Question: at which biaxial strain in the (010) plane does FeP (Pnma) reach a mean nearest-neighbour distance of 2.214 Å, to within 0.001 Å? The answer comes from PET-OMat-S calculations run in UPET. The available runs cover -3, -2, -1 and 0 %, and nothing in between or beyond.

At 0 %, the first result is 2.232 Å. The value so far is too high. Since stretching a crystal usually moves its atoms apart, the next setting to try is −2 %, which gives 2.214 Å. That is within the tolerance, so the search stops here.